Calculations with MACE-MPA-0 in MACE were made, one candidate at a time, to find which of 10 crystals that contain niobium had a maximum zone-centre phonon frequency without LO shift of 549.2 cm⁻¹ within 10.0 cm⁻¹.

Known values of the mean atomic mass for the candidates were as follows:

<table>
<tr><th>candidate</th><th>mean atomic mass (u)</th></tr>
<tr><td>NbMo (Cmmm)</td><td>94.43</td></tr>
<tr><td>NbWMo3 (Fmm2)</td><td>112.92</td></tr>
<tr><td>NbGeO4 (P2/c)</td><td>38.26</td></tr>
<tr><td>NbO2 (P4_2/mnm)</td><td>41.63</td></tr>
<tr><td>Nb8AsP7 (C2)</td><td>64.69</td></tr>
<tr><td>Nb2PtSi2 (Immm)</td><td>87.41</td></tr>
<tr><td>Nb3Pd4WSi4 (Pm)</td><td>83.38</td></tr>
<tr><td>ZrNbN (P3m1)</td><td>66.05</td></tr>
<tr><td>TaNbAl2O8 (P2)</td><td>37.98</td></tr>
<tr><td>ZrNbNi4Si4 (Cmmm)</td><td>53.12</td></tr>
</table>

Among crystals that contain niobium, earlier results had shown that the maximum zone-centre phonon frequency without LO shift was mostly lower where the mean atomic mass was higher. The candidates were picked with this in mind.

The calculation for Nb2PtSi2, taken first, gave 437.0 cm⁻¹. Being too low, the result pointed to a lower mean atomic mass. ZrNbN (66.05 u) was calculated next and gave 466.4 cm⁻¹. Since the value fell short of the target, ZrNbNi4Si4, with its lower mean atomic mass of 53.12 u, was taken next, giving 477.0 cm⁻¹. This was too low, so a crystal with a lower mean atomic mass came next: NbO2, whose mean atomic mass was 41.63 u. It gave 534.0 cm⁻¹. A linear estimate from the last two results pointed to a mean atomic mass of about 38.57 u. The nearest remaining candidate was NbGeO4 (38.26 u), which gave 579.0 cm⁻¹. No untried candidate was found with a mean atomic mass between 38.26 u and 41.63 u, the range in which the results and the search rule placed the wanted crystal. The nearest value recorded was 534.0 cm⁻¹, for NbO2. The search was closed at that point.